# Search over biaxial strain in its plane for the target mean nearest-neighbour distance of Sr2CuI2O2 (single layer)

Runs with PBE in Quantum ESPRESSO determine at which biaxial strain in its plane the mean nearest-neighbour distance of Sr2CuI2O2 (single layer) equals 2.581 Å, within 0.002 Å. For this question, the workflow performs runs at -1, -0.5, 0, +0.5 and +1 % and at no intermediate setting.

The first run, at 0 %, gives 2.586 Å. The value so far is too high. Since stretching a crystal usually moves its atoms apart, the search moves to -1 %, which gives 2.571 Å.

A straight line through the two latest results meets the target near -0.33 %, so the next run uses -0.5 % and returns 2.578 Å. The target of 2.581 Å lies between the results for -0.5 % and 0 %, which are neighbouring settings, but neither result falls within the tolerance. The closest is -0.5 %, with 2.578 Å. A straight line between the two results reaches the target at about -0.31 %.